The biaxial strain in the (001) plane is sought at which PbTe (rock salt) has a band gap of 0.71 eV, to within 0.01 eV. The band gap is calculated with PBE using GPAW 26.7.0. Calculations are available only at the following settings: -1.5, 0, +1.5 and +3 %.

Starting at 0 %, the calculation returns 0.78 eV. Being too high, and with the direction not yet known from one run, the result calls for a second run at +3 %. This gives 0.83 eV. The last step went in the wrong direction, so the next run is at −1.5 %, on the other side. It gives 0.71 eV. This is within the tolerance, and the search was stopped after three runs.

The following table summarizes every run described in the text, in the sequence in which it was performed.

```
strain (%)  band gap (eV)
0                    0.78
3                    0.83
−1.5                 0.71
```